This search asks which of 12 crystals of space group Pmm2 that contain nitrogen reaches a minimum direct gap of 3.338 eV, within 0.100 eV. The minimum direct gap is computed for a single candidate at each step, with r2SCAN in VASP. Here is the mean nearest-neighbour distance of each candidate, as found in earlier calculations.

| candidate | mean nearest-neighbour distance (Å) |
|---|---|
| YAlIn2N4 | 2.225 |
| Al3InP3N | 2.244 |
| YSc3Al2N6 | 2.143 |
| Al3BN4 | 1.740 |
| ScAl3N4 | 1.918 |
| YSc2AlN4 | 2.207 |
| Sc3InN4 | 2.145 |
| AlGa3P3N | 2.212 |
| YSc2InN4 | 2.279 |
| AlGa3As3N | 2.276 |
| Sc3Al2InN6 | 2.131 |
| Sc3Al2GaN6 | 2.101 |

Earlier results give us a hint for crystals of space group Pmm2 that contain nitrogen. Those whose mean nearest-neighbour distance is larger mostly have a minimum direct gap that is smaller, so we pick candidates with that in mind. First up is Sc3Al2GaN6. Its minimum direct gap is 1.338 eV. The value falls short, so we look for a smaller mean nearest-neighbour distance. Al3BN4 has 1.740 Å and gives 3.494 eV. We need to come down, so we try a larger mean nearest-neighbour distance: ScAl3N4 at 1.918 Å, which gives 3.401 eV. That lies close enough to 3.338 eV, so this is the crystal the search was meant to find.